I look among 10 crystals of space group I-4m2 for one with a minimum direct gap of 1.09 eV, to within 0.08 eV. Each candidate is calculated in turn with PBEsol in Quantum ESPRESSO.

From earlier calculations I already have the volume per atom of each candidate:

| candidate | volume per atom (Å³) |
|---|---|
| Al2GaSb3 | 28.923 |
| Al3AsP2 | 21.218 |
| ZnCd2SeS2 | 23.820 |
| Al2GaN3 | 10.788 |
| Al3SbP2 | 23.023 |
| Al2GaP3 | 20.310 |
| AlIn2As3 | 26.282 |
| Zn5Te3Se2 | 25.604 |
| LaTi2TaO8 | 12.940 |
| Al2GaAs3 | 22.840 |

Among crystals of space group I-4m2, a larger volume per atom has mostly gone with a smaller minimum direct gap in earlier results, so I let the volume per atom guide my choice. I start with Al2GaN3: 3.13 eV. Since the value is too high, I pick ZnCd2SeS2, whose volume per atom is larger at 23.820 Å³. Result: 0.92 eV. Taking the last two results as a straight line, the target lies at a volume per atom near 22.818 Å³, so I calculate Al2GaAs3 (22.840 Å³) next: 1.21 eV. Above target, so I go to Al3SbP2, with a larger volume per atom of 23.023 Å³, and get 1.13 eV. This crystal meets the target of 1.09 eV, and the search is over.